The task is to find the strain along [100] under uniaxial stress at which Ga2PN (P-4m2) has a volume per atom of 15.88 Å³, within 0.02 Å³. Calculations with PBE in Quantum ESPRESSO provide the answer. You can run the calculation only at -3.6, -2.4, -1.2 and 0 %.

At 0 %, the first calculation yields 15.99 Å³.

So far the result is too high. We know that stretching a crystal usually gives it more volume. This tells us which side to search, and the next run uses -2.4 %, which gives 15.79 Å³.

A linear estimate from the last two runs points to about -1.3 %. You take the closest setting, -1.2 %, and get 15.89 Å³.

This lies within the tolerance, so the search stops.